# Selection from crystals that contain germanium by effective electron mass

Which of 10 crystals that contain germanium has an effective electron mass of 0.33 mₑ, within 0.02 mₑ? To answer this, the effective electron mass was calculated for one candidate at a time with GLLB-SC in GPAW. Before these calculations, the structures had been relaxed with rev-vdW-DF2.

From earlier calculations, the band gap is already known for every candidate. These values are collected below.

| candidate | structure | band gap (eV) |
|---|---|---|
| Ge8TeSe4S3 | Pm | 1.3 |
| Ge8Se7S | Cm | 1.4 |
| GeBiSb3Te7 | P3m1 | 0.4 |
| CdGe2I6 | P-3m1 | 2.8 |
| Ge4TeSeS2 | Pc | 1.0 |
| Sc2Ge2Se5 | P-3m1 | 1.3 |
| GeO | Cmc2_1 | 3.2 |
| Ge4TeSe2S | Cm | 1.1 |
| TiGeO3 | R-3 | 2.1 |
| Ge2BiSb3S8 | Cm | 0.4 |

Among crystals that contain germanium, a larger band gap has mostly gone with a larger effective electron mass in earlier results, and the choice of candidates follows this trend.

First in line is GeBiSb3Te7, yielding 0.13 mₑ.

Since the value is below the target, the next choice is Ge4TeSeS2, whose band gap is larger at 1.0 eV. The result is 0.33 mₑ.

This matches 0.33 mₑ within the tolerance, and the search ends with this crystal.